Calculations with PBEsol in ABINIT were used to establish at which pressure the volume per atom of ZrHf (WC type) comes to 21.7 Å³, with a tolerance of 0.1 Å³. No settings other than 0, 1.5, 3 and 4.5 GPa are accessible in the calculations.

The search was started at 0 GPa, where a value of 22.1 Å³ was obtained. Because pressure lowers the volume per atom, a result that is too high indicates on which side the next setting lies. 1.5 GPa was therefore run, giving 21.8 Å³. This lies within the tolerance, and the search was completed.